Find, with PBEsol in VASP, the strain along [001] under uniaxial stress that gives Tl2BiSb (P4/mmm) a uniaxial stress of -0.4 GPa within 0.1 GPa. The search is restricted to the settings -2, -1, +1 and +2 %.

First, at +1 %, the result is 0.3 GPa. Because more stretching needs more tensile stress, a value that is too high calls for -1 %. Result: -0.4 GPa. The result is close enough to -0.4 GPa, so the search is complete after two runs.